Which of 14 crystals that contain gallium has a maximum zone-centre phonon frequency without LO shift of 610.5 cm⁻¹, to within 20.0 cm⁻¹? To answer this, the maximum zone-centre phonon frequency without LO shift is calculated candidate by candidate with PBE, using VASP 6.6.1. The candidates are listed below together with their mean atomic mass, which is known beforehand.

| candidate | structure | mean atomic mass (u) |
|---|---|---|
| ScAlGa2O6 | R3 | 30.74 |
| Ga3InAs4 | Amm2 | 77.96 |
| Hf2AlGa | Cmmm | 113.42 |
| Al2GaIn2Sb5 | R3m | 96.21 |
| GaIn2Sb2N | P3m1 | 92.81 |
| Sc2GaPt | Heusler | 88.68 |
| Ga5BiSb4 | R3m | 104.46 |
| ScGa3 | Cu3Au type | 63.53 |
| AlGaInN3 | Imm2 | 42.26 |
| Y2GaInN4 | I-4m2 | 52.30 |
| LiGaAg2 | Heusler | 73.10 |
| LaYGa2O6 | R32 | 46.33 |
| YAl2GaN4 | P3m1 | 33.58 |
| Ga3Pt2 | P-3m1 | 119.87 |

Since earlier results for crystals that contain gallium show a lower maximum zone-centre phonon frequency without LO shift mostly accompanying a higher mean atomic mass, this relation serves as a guide in the search.

We begin with Sc2GaPt, and the calculation gives 219.7 cm⁻¹. Because the last result is too low, we move to ScAlGa2O6, whose mean atomic mass of 30.74 u is lower. The calculation yields 651.9 cm⁻¹. From the last two results on a straight line, the target lies at about 36.29 u in mean atomic mass. The run on YAl2GaN4 (33.58 u) gives 783.8 cm⁻¹. The calculation for YAl2GaN4 does not follow the rule of thumb and leaves the value further from the target. The mean atomic mass is therefore not the sole factor, and the search continues. Since the result lies above the target, we turn to a crystal with a higher mean atomic mass, namely ScGa3 at 63.53 u. It gives 239.1 cm⁻¹. The straight line through the last two results hits the target near 43.11 u in mean atomic mass. Of the crystals left, AlGaInN3 is nearest, with 42.26 u. It comes out at 599.1 cm⁻¹. Since the value falls inside the tolerance, the search ends here with this crystal as the one sought.